# AlN (wurtzite) and strain along [11-20] under uniaxial stress: a step-by-step search for a wanted volume per atom

The task is to find the strain along [11-20] under uniaxial stress at which AlN (wurtzite) has a volume per atom of 10.807 Å³, give or take 0.009 Å³. We use PBE in VASP and try one setting after another. Only 0, +1.2, +2.4 and +3.6 % are available as settings for the runs, and any answer must be chosen from among them.

A first run at +2.4 % gives us 10.755 Å³. Because the current value is too low, we need to push it the other way. Here a basic physical fact helps: stretching a crystal usually gives it more volume. Following it, we choose +3.6 % and obtain 10.812 Å³. That result is close enough to the target, 10.807 Å³, and the search ends after two runs. Between the runs, the value would pass through exactly 10.807 Å³ at about +3.49 %, according to interpolation.